Using the unnamed code with PBEsol, 15 crystals of two elements are screened one at a time for a density of 6.56 g/cm³, within 0.30 g/cm³.

The mean atomic mass of every candidate is already known and is listed below.

| candidate | mean atomic mass (u) |
|---|---|
| Ga9Pb (C2) | 83 |
| Pt2Sn3 (P6_3/mmc) | 149 |
| Sn2Pb (P2) | 148 |
| CrAu7 (Fm-3m) | 179 |
| HfCu3 (P6_3/mmc) | 92 |
| GaN (R-3m) | 42 |
| Rh3Mo (P-6m2) | 101 |
| LaGa6 (Pm-3m) | 80 |
| TiSe (WC type) | 63 |
| Sn3C (Pm) | 92 |
| LuSe (NiAs type) | 127 |
| TaB2 (P6_3/mmc) | 68 |
| Ag3Pt (I4/mmm) | 130 |
| Ni5Sn (R32) | 69 |
| TaMo2 (Fmmm) | 124 |

Among crystals of two elements, a higher mean atomic mass has mostly gone with a higher density in earlier results, and the search uses this as a guide.

Run 1: LuSe, with 9.72 g/cm³. Next, HfCu3, picked for its lower mean atomic mass of 92 u because the last value was too high. It returns 10.91 g/cm³. Against expectation, HfCu3 lands further from the target. Mean atomic mass alone does not decide the outcome, and the search goes on. With the result too high, the search moves to TiSe, whose mean atomic mass is 63 u, a lower value. It yields 6.39 g/cm³. Target of 6.56 g/cm³ met. This crystal is the one the search was after.